# Screening of crystals of space group P-6m2 for a specified phonon-limited resistivity at 300 K

To find which of 11 crystals of space group P-6m2 reaches a phonon-limited resistivity at 300 K of 14.8 μΩ cm to within 2.0 μΩ cm, candidates were calculated in turn using r2SCAN as implemented in the unnamed plane-wave code. The Drude plasma energy of each candidate is known from earlier calculations and is listed in the following table.

```
candidate	Drude plasma energy (eV)
Mo2SbP	4.95
ZrMoN2	2.79
CuRu3	6.73
VMoN2	4.31
Nb2SiC	3.06
Cu2SnSb	7.17
W2SiGe	3.72
RuMoGe	4.86
Sr2NiCuSb2	3.15
CuRu5	6.74
W2P3	3.07
```

Earlier results for crystals of space group P-6m2 show that those with a higher Drude plasma energy mostly have a lower phonon-limited resistivity at 300 K, and this trend guided the choice. For Nb2SiC, the first crystal calculated, the phonon-limited resistivity at 300 K is 62.5 μΩ cm. Since the value exceeds the target, the next candidate is CuRu3, whose Drude plasma energy is higher at 6.73 eV. Its result is 10.3 μΩ cm. The result lies below the target, and the search moves to a lower Drude plasma energy. For RuMoGe (4.86 eV) the calculation yields 14.4 μΩ cm. Its result meets the target of 14.8 μΩ cm within the tolerance, which identifies it as the crystal sought.